## Selecting among films with (11-20) faces by electron affinity

Which of 10 films with (11-20) faces has an electron affinity of 3.954 eV, within 0.080 eV? To answer this, the candidates are calculated one at a time with PBE+D3(BJ) in CP2K. These calculations start from structures relaxed with PBE. For each candidate, the band gap is already known from earlier calculations. The following table gives these values.

```
candidate	crystal structure	film	band gap (eV)
GaInSb2(11-20)	R3m	4.5 Å	1.026
GaInAsN(11-20)	R3m	3.7 Å	1.245
Cs2O(11-20)	R-3m	4.3 Å	0.789
GaInSbAs(11-20)	R3m	4.4 Å	1.315
GaAlSb2(11-20)	R3m	8.8 Å	0.722
In4CdAs4S(11-20)	R3m	6.5 Å	0.737
Si3C(11-20)	P3m1	6.8 Å	0.201
LiAlO2(11-20)	R-3m	4.2 Å	2.490
ZnCdO2(11-20)	R3m	6.9 Å	0.931
AlSb(11-20)	wurtzite	8.8 Å	1.288
```

For films with (11-20) faces, a larger band gap mostly goes with a smaller electron affinity. The search uses this as a guide. The first candidate is GaInSbAs(11-20). Its electron affinity comes out as 3.653 eV. Since this is too low, GaInAsN(11-20) is chosen next. Its band gap, 1.245 eV, is smaller. It gives 3.949 eV. That matches the target. No further crystal needs to be checked.